Question: at which thickness of a film with (100) faces does the mean nearest-neighbour distance of Mg4ZnO5 (C2/m) reach 2.03 Å, within 0.01 Å? We answer this with PBEsol calculations in VASP. Runs are only possible at 4.3, 8.6, 12.9 and 17.2 Å.

We start at 8.6 Å. The result is 1.96 Å. Too low so far. We do not yet know which way to move, so we test 17.2 Å. This gives 2.03 Å. Result: 17.2 Å gives 2.03 Å, which meets the target.